This section determines the strain along [010] under uniaxial stress that brings the volume per atom of W2MoO9 (Cmmm) to 14.77 Å³ within 0.01 Å³. The calculations use PBEsol in VASP. The setting must come from the list -2.25, -1.5, -0.75 and 0 %, as these are the only values at which a run is possible.

We begin at 0 % and obtain 15.02 Å³. The value so far is too high. Since stretching a crystal usually gives it more volume, the next run moves to -0.75 %, which gives 14.94 Å³.

A straight line through the last two runs reaches the target at about -2.34 %. The nearest available setting is -2.25 %, and it gives 14.77 Å³. The result is close enough to the target of 14.77 Å³, so no further run is needed.